## Tuning the biaxial strain in the (110) plane to reach a chosen density in ZnS (zinc blende)

The goal is a density of 4.069 g/cm³ for ZnS (zinc blende), within 0.005 g/cm³. We look for the biaxial strain in the (110) plane that gives it. The runs use Stillinger-Weber in LAMMPS 22 Jul 2025. There are runs at -1.5, -0.75, 0, +0.75 and +1.5 %. Those are the only settings we can use.

First try: -0.75 %. That gives 4.121 g/cm³.

Right now we are too high. From physics, stretching a crystal usually lowers its density. So the next run should use +0.75 %. That run gives 4.070 g/cm³. That result falls inside the tolerance. The search ends here, with two runs in total.